Si2SnO6 (C222): finding the strain along [010] under uniaxial stress that gives a chosen transverse strain

For Si2SnO6 (C222), the aim is a transverse strain of 0.4 % within 0.1 %. The strain along [010] under uniaxial stress is varied, and each setting is calculated with PBEsol in VASP 6.6.1. Only the settings -2.4, -1.2, +1.2 and +2.4 % were available for the runs.

Starting at −2.4 %, we obtain 0.8 %.
With the value too high, the choice of the next setting follows from the fact that a crystal that is stretched in one direction usually shrinks across it. Accordingly, +1.2 % is tried next, and it yields −0.4 %.
Drawing a straight line through the two most recent points gives roughly −1.2 % for the target. The closest setting we can use is −1.2 %, and it yields 0.4 %.
The result is close enough to the target of 0.4 %, and the search stops after three runs.